Which biaxial strain in the (110) plane gives TiAlIrRu (P4mm) a volume per atom of 14.38 Å³, within 0.03 Å³? Calculations with MACE-MPA-0 in MACE settle this. Only 0, +1.2, +2.4 and +3.6 % are available as settings for the runs.

Our first run uses +3.6 % and returns 14.79 Å³. With the value too high, we turn to +2.4 %, because stretching a crystal usually gives it more volume. This run gives 14.60 Å³. A straight line through the last two points meets the target at roughly +1.0 %. At +1.2 %, the nearest setting, we get 14.40 Å³. This meets the target of 14.38 Å³ within the tolerance, which ends the search after three runs.